Using GPAW 26.7.0 with PBEsol, runs at several values of the biaxial strain in the (0001) plane are made until the volume per atom of Na6BiP (R-3m) is within 0.08 Å³ of 25.90 Å³. Runs are available only at the following settings: 0, +1.2, +2.4 and +3.6 %.

Starting at 0 %, the calculation gives 24.24 Å³. At this point the value is too low. We know that stretching a crystal usually gives it more volume. Following that, the next choice is +1.2 %, and the result is 24.79 Å³. From a straight line through the two latest results, the target should be reached at roughly +3.6 %. At +3.6 %, the nearest setting available, the result is 25.92 Å³. That falls within the tolerance, which completes the search in three runs.